For ZnGeN2 (R3m), I look for the pressure at which the density comes to 6.334 g/cm³, within 0.020 g/cm³, using PET-OMAD-S+D3(BJ) in UPET 0.3.1. Keep in mind that the setup allows 0, 3, 6 and 12 GPa and nothing else.

I start at 0 GPa and get 6.116 g/cm³. So far the value comes out too low. I choose 3 GPa next because pressure raises the density, and it gives 6.222 g/cm³.

The linear estimate from the last two runs puts the target at about 6.2 GPa. At 6 GPa, the closest setting I can use, the value is 6.322 g/cm³. It falls within the tolerance, which ends the search after three runs.